## Finding the thickness of a film with (11-20) faces that gives MgZnO2 (P3m1) a target minimum direct gap

This search asks at which thickness of a film with (11-20) faces the minimum direct gap of MgZnO2 (P3m1) reaches 2.321 eV, within 0.004 eV. revPBE calculations in GPAW answer it. A prior relaxation with PBEsol provides the crystal structures for these calculations. A run is possible at 4.9, 6.5, 8.2 and 9.8 Å, and at no setting in between or beyond.

Starting at 9.8 Å, the calculation gives 2.162 eV.
The search opens at the extreme setting, and the result falls short of the target. Settings on one side are all that is left, and the next run, at 6.5 Å, yields 2.319 eV.
With this result inside the tolerance, the search is complete.